**Finding the biaxial strain in the (100) plane that gives Sr2TiO4 (I4/mmm) a chosen in-plane stress**

The task here is to find the biaxial strain in the (100) plane that brings the in-plane stress of Sr2TiO4 (I4/mmm) to -2.289 GPa, with a tolerance of 0.400 GPa. The answer comes from calculations with PBEsol using the unnamed code. Calculations are available only at the following settings: -1.5, -0.75, +0.75 and +1.5 %.

A first run at -1.5 % yields -4.811 GPa.

The value so far is too low. Since more stretching needs more tensile stress, the next setting should lie on the side this indicates, so we try -0.75 %. It gives -2.315 GPa. The result lies within the tolerance, so no further runs are needed.